# Searching crystals that contain cadmium for a target Young's modulus

The task is to find, among 13 crystals that contain cadmium, one with a Young's modulus of 204.8 GPa ± 4.0 GPa. Candidates are calculated one by one with SevenNet-l3i5 in SevenNet.

The formation energy of each candidate is known from earlier calculations. The table lists it.

```
candidate           formation energy (eV/atom)
CdGeN2 (P3m1)                            0.294
Zn4CdCuO6 (Cm)                          -1.147
ZnCd4O5 (R-3m)                          -1.051
Cd4CCl4 (I4/mmm)                        -0.340
Mg3Cd2Te3Se2 (Cm)                       -0.810
Mg5Zn3Cd2Te10 (Pm)                      -0.671
Mg2Zn3CdO6 (Cm)                         -1.748
CdCu2SiO4 (P-3m1)                       -0.844
Sc2CdSnO6 (P-6m2)                       -2.212
Cd4TeSe3 (P-43m)                        -0.583
In2CdGeO6 (R3)                          -1.479
Mg4CdO5 (I4/mmm)                        -2.286
Cd3SiO (Pm-3m)                          -0.005
```

In crystals that contain cadmium, formation energy and Young's modulus mostly move in opposite directions, according to earlier results. So a higher formation energy points to a lower Young's modulus. This guides the choice.

Cd4TeSe3 goes first and gives 34.9 GPa.

This is below the target. A candidate with a lower formation energy is needed, and Mg4CdO5 (-2.286 eV/atom) is chosen. It gives 202.1 GPa.

This crystal is the one sought. No further candidates need checking.